Among 11 crystals that contain zinc, a crystal with a formation energy of −2.29 eV/atom, to within 0.07 eV/atom, was sought. Candidates were calculated one after another with SevenNet-l3i5, using SevenNet 0.13.0.

Values of the volume per atom for each candidate were available from earlier calculations and are listed in the following table.

```
candidate	volume per atom (Å³)
Zn3Cd2Se2S3 (R3m)	24.0
ZnNi (P4/mmm)	12.1
Zn3Ge3P4F4 (Imm2)	18.3
Zn2Hg3Se2S3 (R3m)	25.7
ZnCdTe2 (R-3m)	26.4
Mg2Zn2Cd2SO5 (Cm)	15.1
ZnSe (NiAs type)	19.4
Zn2SeS (Cm)	22.0
Mg3ZnGe4O12 (C2)	11.4
Mg5Zn2O7 (Immm)	9.8
ZnHgS2 (Cm)	23.5
```

In earlier results for crystals that contain zinc, crystals whose volume per atom was larger mostly also had a higher formation energy. Candidates were chosen with this in mind.

1. The first candidate was Mg3ZnGe4O12, whose formation energy came out as −1.99 eV/atom.
2. To lower the result, a candidate with a smaller volume per atom was selected, namely Mg5Zn2O7 (9.8 Å³). It gave −2.30 eV/atom.

The value agreed with the target of −2.29 eV/atom, so this crystal was taken as the one sought.